Finding the pressure that gave Zr3HfSe8 (P-4m2) a set density

Calculations with LDA in the unnamed plane-wave code were used to find the pressure that brought the density of Zr3HfSe8 (P-4m2) to 6.66 g/cm³, within 0.01 g/cm³. Runs were possible only at 0, 0.5, 1, 1.5 and 2 GPa.

Run 1 was made at 1.5 GPa and gave 6.73 g/cm³. So far the result was too high. It is known that pressure raises the density. On that basis 0.5 GPa was chosen next. It gave 6.66 g/cm³. The result lay within the tolerance, so the search stopped there.